For NiPtRu2 (P4mm), the biaxial strain in the (001) plane is varied until the strain normal to the plane comes to 2.370 % within 0.300 %. Method: PBEsol, program: SIESTA. No settings other than -2.4, -1.2, +1.2 and +2.4 % can be run.

A first run at +1.2 % gives -1.290 %. Result so far: too low. It is known that a crystal that is stretched in a plane usually gets thinner across it. Accordingly, -2.4 % was run next and gave 2.564 %. The result lies within the tolerance of the target, so the search was ended after two runs. Interpolation between the runs puts the exact value of 2.370 % at about -2.22 %.